### Finding the share of As replaced by Sb that gives MgGeAs2 (I-42d) the wanted density

Target: a density of 4.375 g/cm³ for MgGeAs2 (I-42d), within 0.020 g/cm³, to be reached by adjusting the share of As replaced by Sb. Runs use HSE06 in VASP. Runs are possible only at 0, 25, 50, 75 and 100 %.

Starting at 75 %: 4.464 g/cm³. That is too high, and one run does not show which way to go, so a second run is made at 100 %. It gives 4.515 g/cm³.

Drawing a straight line through the last two results puts the target near 31 %. Next run at 25 %, the nearest available, gives 4.290 g/cm³. By a straight line through the last two points, the target lies at about 53 %. The run at 50 %, the closest setting available, gives 4.389 g/cm³. The search ends with this run, as the result lies within the tolerance.